Selecting from crystals of space group Cmcm that contain germanium on the basis of volume per atom

To find which of 12 crystals of space group Cmcm that contain germanium reaches a volume per atom of 22.61 Å³ within 0.30 Å³, calculations with PBE+U in VASP are made candidate by candidate. For every candidate the mean atomic mass is already known, as listed below.

```json
[
  {"candidate": "NaMnGeO4", "mean atomic mass (u)": 30.65},
  {"candidate": "EuDy2Ge4", "mean atomic mass (u)": 109.64},
  {"candidate": "Gd3Mn2Ge3", "mean atomic mass (u)": 99.94},
  {"candidate": "BaVGe2O7", "mean atomic mass (u)": 40.50},
  {"candidate": "SrVGe2O7", "mean atomic mass (u)": 35.98},
  {"candidate": "BaMnGe2O7", "mean atomic mass (u)": 40.87},
  {"candidate": "EuSi2Ge4", "mean atomic mass (u)": 71.24},
  {"candidate": "Gd3AlFe2Ge2", "mean atomic mass (u)": 94.46},
  {"candidate": "EuFe6Si2Ge4", "mean atomic mass (u)": 64.13},
  {"candidate": "BaCo2Ge2O7", "mean atomic mass (u)": 42.70},
  {"candidate": "GdRu2GeB", "mean atomic mass (u)": 88.57},
  {"candidate": "Eu2HoRh2Ge3", "mean atomic mass (u)": 111.57}
]
```

The choice is guided by earlier results for crystals of space group Cmcm that contain germanium: in these, a higher mean atomic mass mostly comes with a larger volume per atom.

1. For NaMnGeO4, the first candidate, the result is 11.97 Å³.
2. Too low a result calls for a higher mean atomic mass, and Eu2HoRh2Ge3, with 111.57 u, gives 22.41 Å³.

Since this is within the tolerance of the target value, this crystal is the one that was looked for, found after two runs.